The aim is to identify, among 11 crystals of space group P2/c, one whose bulk modulus equals 152.79 GPa within 5.00 GPa. Each candidate is calculated separately in VASP 6.6.1 using PBEsol. The table below shows the formation energy of each candidate, as obtained in earlier calculations.

```
candidate  formation energy (eV/atom)
ZnWSe4                        −0.1916
YTaSe4                        −1.1036
ZnWO4                         −1.9991
YTaO4                         −3.3742
ScNbO4                        −3.1974
ZnOsO4                        −1.1159
ZnWS4                         −0.3896
NbAlO4                        −2.9359
HfGeO4                        −2.6199
TaInO4                        −2.4433
ZnTeO4                        −1.2042
```

Among crystals of space group P2/c, earlier results indicate that a higher formation energy mostly goes with a lower bulk modulus. The choice of candidates follows this trend. The initial calculation, for NbAlO4, returns 211.04 GPa. With the value too high, ZnWO4 is chosen next for its higher formation energy of −1.9991 eV/atom. The calculation returns 159.33 GPa. Too high, so ZnOsO4 is tried next, with a higher formation energy of −1.1159 eV/atom. Its result is 155.27 GPa. ZnOsO4 meets the target, with 155.27 GPa, after three runs.